Task: find the share of P replaced by S at which Mg2Si2AsP3 (C2) has a lattice parameter c of 5.813 Å, within 0.001 Å. The runs use MACE-MPA-0 in MACE 0.3.16. The choice of setting is limited to 0, 4.17, 6.67 and 16.67 %.

Start at 0 %. The result is 5.825 Å. The first run sat at an end of the range. Its value was too high. So only the settings on one side are left. We try 6.67 % next and get 5.820 Å.

A straight line through the last two runs reaches the target at about 16.0 %. The nearest available setting is 16.67 %. It gives 5.812 Å. This meets the target 5.813 Å. No further runs are needed.